**Finding the biaxial strain in the (001) plane at which NiF2 (rutile) reaches a given band gap**

I looked for the biaxial strain in the (001) plane at which the band gap of NiF2 (rutile) comes to 1.125 eV, within 0.004 eV, using PBEsol in the unnamed code. The available settings for runs are -1.6, -0.8, 0, +0.8 and +1.6 %, and no others.

Starting at 0 % gives 1.104 eV.

Too low. One point does not tell which way to move, so the next run is at −1.6 % and gives 1.148 eV.

A straight line through the last two runs reaches the target at about −0.76 %. The nearest available setting is −0.8 %, which gives 1.126 eV.

This lies within the tolerance of the target, which ends the search.